We look for a crystal among 16 crystals of space group Im-3m with a maximum zone-centre phonon frequency without LO shift of 210.0 cm⁻¹, to within 10.0 cm⁻¹. Each candidate is calculated separately, using MACE-MPA-0 in MACE.

For each candidate, the volume per atom is already available from earlier calculations. The values are as follows.

```
candidate	volume per atom (Å³)
Ca3Au8	23.3
Ti3AlNi4	13.3
Mn3AlIr4	14.0
Cs4GePb3Br12	41.6
TaW7	16.3
TaAu7	18.2
Ca3Cu8	17.3
Mn3AlPt4	14.9
NbMo7	16.0
Ti4Co7Si6	12.2
Re3MoO12	13.8
Ta7W	17.9
V7Rh	13.5
Al7Pd3	16.8
V7Pt	13.6
Mn3FeNi12	11.4
```

For crystals of space group Im-3m, earlier results suggest that the maximum zone-centre phonon frequency without LO shift is mostly lower when the volume per atom is larger. The choice of candidates follows this trend. The search begins with TaAu7, whose maximum zone-centre phonon frequency without LO shift is 140.3 cm⁻¹. That is too low, so the next candidate has a smaller volume per atom: Mn3AlPt4, with 14.9 Å³. It gives 244.3 cm⁻¹. The linear estimate from the last two results is a volume per atom of about 16.0 Å³. We take NbMo7, the nearest candidate left with 16.0 Å³, and obtain 251.9 cm⁻¹. With NbMo7, the value moved away from the target instead of toward it. The volume per atom alone does not decide the outcome, and we continue. Since the value is too high, we pick Ta7W, whose volume per atom is larger at 17.9 Å³. The calculation gives 157.5 cm⁻¹. Fitting a straight line to the last two results places the target at a volume per atom of about 16.8 Å³. Al7Pd3, at 16.8 Å³, is the closest of those left, and its result is 347.3 cm⁻¹. Since the value is too high, we pick Ca3Cu8, whose volume per atom is larger at 17.3 Å³. The calculation gives 212.1 cm⁻¹. Its result is within the tolerance, so the search stops here with this crystal as the answer.